Which of the crystals that contain oxygen has the wanted effective hole mass

Search among 11 crystals that contain oxygen for an effective hole mass of 0.74 mₑ, tolerance 0.10 mₑ. Each candidate run separately with r2SCAN+D3(BJ) in VASP.

The table lists the band gap for each candidate. These values come from earlier calculations.

| candidate | structure | band gap (eV) |
|---|---|---|
| Ag2TeO3 | Pma2 | 1.67 |
| SO2 | P4_12_12 | 3.02 |
| RuO4 | P-43n | 2.59 |
| ZnSn5O6 | Pm | 0.75 |
| LiNbSe2O7 | Cmcm | 2.75 |
| MgCd2SnO4 | Amm2 | 0.85 |
| Ge3Bi2O9 | P6_3/m | 3.60 |
| Cs2AgAuO2 | C2/m | 1.56 |
| Ag2Bi2SO3 | Imm2 | 0.49 |
| Si2H2O3 | R-3 | 6.89 |
| MgSn3O4 | P4mm | 1.16 |

For crystals that contain oxygen, a larger band gap mostly goes with a larger effective hole mass. That is from earlier results. We use it to pick the next candidate. Started with Ag2Bi2SO3. Got 0.19 mₑ. This is below the target, so a crystal with a larger band gap is next: MgSn3O4, with 1.16 eV. It gives 0.91 mₑ. Linear estimate: band gap near 1.00 eV. Nearest remaining candidate is MgCd2SnO4, at 0.85 eV. Got 0.69 mₑ. This is the crystal we were looking for. The search ends.